Target: a volume per atom of 13.638 Å³ for Li2GaRh (F-43m), within 0.020 Å³, reached by adjusting the biaxial strain in the (001) plane. Method: rev-vdW-DF2, in CP2K 2026.2. Within this protocol, a run can be made at each of -2.4, -1.2, 0, +1.2 and +2.4 %, and at no setting outside this list.

We begin at +1.2 %, which yields 13.500 Å³. The present result is too low, and stretching a crystal usually gives it more volume. This points to +2.4 % as the next setting. There the value comes out at 13.626 Å³. This value satisfies the tolerance, so the protocol stops at this point.